Using PET-OMat-S in UPET 0.3.1, we searched for the biaxial strain in the (001) plane at which the volume per atom of Zn3Pd3GeSn (Pm) equalled 16.333 Å³ within 0.020 Å³. Runs could be carried out only at 0, +1.2, +2.4 and +3.6 %, so the search was restricted to these settings.

At 0 %, the first calculation gave 16.107 Å³.

The result so far was too low. Since stretching a crystal usually gives it more volume, the next run used +1.2 %, which gave 16.189 Å³.

The linear estimate from the last two runs was about +3.3 %. The closest setting available was +3.6 %, and it gave 16.495 Å³.

From the last two runs, a linear estimate put the target at about +2.3 %. The nearest setting we could use was +2.4 %. It gave 16.324 Å³.

This fell within the tolerance, so the search was complete after four runs.